The search looks for the biaxial strain in the (110) plane that brings the density of CdTe (zinc blende) to 5.871 g/cm³ within 0.006 g/cm³, using PBEsol calculations in GPAW 26.7.0. Runs are possible only at -1, -0.5, 0, +0.5 and +1 %.

Run 1 at 0 %: 5.886 g/cm³.
The current value is too high. Since stretching a crystal usually lowers its density, the next run uses +1 %, which gives 5.823 g/cm³.
The target is bracketed by 0 % and +1 %. A run at +0.5 %, in between, gives 5.855 g/cm³.
No setting meets the tolerance. 0 % and +0.5 % are neighbours whose results bracket 5.871 g/cm³, and the closer of the two is 0 % at 5.886 g/cm³. Linear interpolation places the target near +0.24 %.